At which biaxial strain in the (0001) plane does the band gap of CsHgAs3O6 (R3) come to 1.50 eV, within 0.01 eV? We answer this with TPSS calculations in VASP. The crystal structures used here had been relaxed beforehand with r2SCAN. The settings we can compute are limited to -1, 0, +1 and +2 %.

At 0 %, the first run gives 1.69 eV. We are above the target but do not yet know which way to go, so we also run at +2 %. That gives 1.50 eV. With that, the result is within the tolerance and the search is done.